Adjusting the biaxial strain in the (0001) plane to reach a required density of RbKAl2Ge2O8 (P3)

At which biaxial strain in the (0001) plane does the density of RbKAl2Ge2O8 (P3) come to 3.333 g/cm³, within 0.008 g/cm³? This was determined from r2SCAN calculations in VASP. The available settings are limited to 0, +1, +2 and +3 %.

Starting at 0 %, the result is 3.387 g/cm³. The value so far is too high. Since stretching a crystal usually lowers its density, the next run uses +2 %, which gives 3.279 g/cm³. A straight line through the last two runs reaches the target at about +1.0 %. The nearest available setting is +1 %, which gives 3.333 g/cm³. With this, the tolerance is satisfied and the search was stopped.